This section concerns the thickness of a film with (10-10) faces needed for the ionisation energy of InP (wurtzite) to reach 5.488 eV, within a tolerance of 0.002 eV. I ran HSE06@PBE calculations in GPAW at successive settings. The structures used here had been relaxed with LDA in advance. Calculations can be carried out only at the following settings: 3.6, 7.1, 10.7 and 14.3 Å.

The first run, at 7.1 Å, gave 5.520 eV. With the result above the target and no direction yet known, I tried 10.7 Å next, which gave 5.488 eV. With this value inside the tolerance, I stopped the search after two runs in total.